VASP calculations with HSE03 guide the search. The target is a minimum direct gap of 7.327 eV for NaLiCl2O8 (Amm2), within 0.010 eV. We vary the biaxial strain in the (100) plane. Before these calculations we relax all structures with PBE. Only a fixed set of settings is available: -2.4, -1.2, 0, +1.2 and +2.4 %.

At -1.2 % the calculation gives 7.459 eV. The result lies too high. A single run cannot show the trend. We test -2.4 % and get 7.537 eV. We draw a straight line through the last two results. It hits the target near +0.8 %. We run at +1.2 %, the closest setting, and get 7.321 eV. That is close enough to 7.327 eV, and we stop here after three runs.

The table below gives the runs in the sequence they were made.

| strain (%) | minimum direct gap (eV) |
|---|---|
| -1.2 | 7.459 |
| -2.4 | 7.537 |
| 1.2 | 7.321 |